### Strain along [0001] under uniaxial stress and the volume per atom of Si9Ge (R3m)

For Si9Ge (R3m), the question is which strain along [0001] under uniaxial stress gives a volume per atom of 20.07 Å³ within 0.02 Å³. Each run is a PET-OMAD-S calculation in UPET. The entries for this crystal cover -1.6, -0.8, 0, +0.8 and +1.6 % and no other settings.

The search begins at 0 % with a result of 20.27 Å³. So far the value is too high. It is known that stretching a crystal usually gives it more volume. Accordingly -1.6 % is tried next and yields 20.08 Å³. This meets the target: at -1.6 % the result is 20.08 Å³, after two runs.